## Setting the band gap of Cs3Rb2KBr3Cl3 (Cmm2) by adjusting the biaxial strain in the (010) plane

Problem: at which biaxial strain in the (010) plane does the band gap of Cs3Rb2KBr3Cl3 (Cmm2) reach 4.10 eV, within 0.01 eV? I answer this with PBE+D3 calculations in Quantum ESPRESSO 7.5. Before these calculations, I relaxed the crystal structures with PBE. I can only carry out calculations at 0, +1.2, +2.4 and +3.6 % and at no other setting.

Starting at 0 %, I get 4.24 eV.
Starting from the extreme setting gave a value that is too high, so I move inward to +1.2 %. The result is 4.17 eV.
A straight line through the last two runs reaches the target at about +2.4 %. The nearest available setting is +2.4 %, which gives 4.10 eV.
The result lies within the tolerance, and I end the search.

The following table gathers the runs in sequence, from the first to the last.

```
strain (%)  band gap (eV)
0                    4.24
1.2                  4.17
2.4                  4.10
```